Among 10 gold-doped crystals, one with a substitution energy of 7.86 eV, within 0.30 eV, was sought by calculating candidates in sequence with UPET and PET-OMat-S. The distance to the site's neighbours of each candidate is known from earlier calculations and is listed in the following table.

| candidate | crystal structure | defect | mean distance to neighbours (Å) |
|---|---|---|---|
| HfSiO4 | I4_1/amd | Au-doped, cell of 48 atoms | 2.3257 |
| Mg2SiGeO6 | R3 | Au-doped, cell of 40 atoms | 2.3367 |
| NiCu | P4/mmm | Au-doped, cell of 32 atoms | 2.5830 |
| SrCu2O3 | Cmmm | Au-doped, cell of 36 atoms | 2.0604 |
| LaCu2Ge2 | I4/mmm | Au-doped, cell of 25 atoms | 2.5919 |
| BeSe | zinc blende | Au-doped, cell of 54 atoms | 2.5198 |
| PtSi | Pnma | Au-doped, cell of 32 atoms | 2.7378 |
| TaIrSi | Pnma | Au-doped, cell of 24 atoms | 2.5025 |
| TiAg | P4/nmm | Au-doped, cell of 32 atoms | 2.9400 |
| PtIr | Pmmn | Au-doped, cell of 32 atoms | 2.8084 |

For gold-doped crystals, earlier results indicate that the substitution energy is mostly lower where the distance to the site's neighbours is larger. I chose the candidates accordingly. A first calculation for Au-doped PtIr gave 0.69 eV. To bring the value up, I chose Au-doped Mg2SiGeO6, whose distance to the site's neighbours is smaller at 2.3367 Å. Its result was 8.04 eV. Its value matches the target of 7.86 eV within the tolerance, so this is the crystal I was looking for.